A density of 6.448 g/cm³, within 0.400 g/cm³, is the target. The 15 candidates are crystals that contain tungsten, and each is calculated individually with PET-OMat-S in UPET. Each candidate's mean atomic mass is already available. The values are given below.

| candidate | structure | mean atomic mass (u) |
|---|---|---|
| Hf3W3C5 | Cm | 104.3 |
| Ti2CrWC4 | R-3m | 47.5 |
| W4N3 | I4/mmm | 111.1 |
| Nb2CrWN4 | Pmm2 | 59.7 |
| Zr2WSiO8 | R3m | 43.5 |
| TiWSN | P-6m2 | 69.4 |
| TiWCN | P3 | 64.4 |
| W2TeO9 | Imma | 53.3 |
| HfWN2O2 | Pc | 70.4 |
| Hf2PtWSi4 | Pm | 106.0 |
| WMoC2 | R-3m | 76.0 |
| TiW3CN3 | P3m1 | 81.7 |
| Cu5IrWMo | Amm2 | 98.7 |
| Sr2NiWO6 | I4/m | 51.4 |
| TaW3C2 | P6_3/mmc | 126.1 |

For crystals that contain tungsten, earlier results link mean atomic mass and density. Those with a higher mean atomic mass mostly have a higher density. This relation guides the choice. The search starts with Nb2CrWN4, which gives 9.704 g/cm³. The result is above the target. The next candidate, Zr2WSiO8, has a lower mean atomic mass of 43.5 u and gives 2.687 g/cm³. A straight line through the last two points indicates a mean atomic mass of about 52.2 u, and Sr2NiWO6, whose mean atomic mass of 51.4 u is the nearest among the rest, returns 6.671 g/cm³. This crystal is therefore the one that was sought.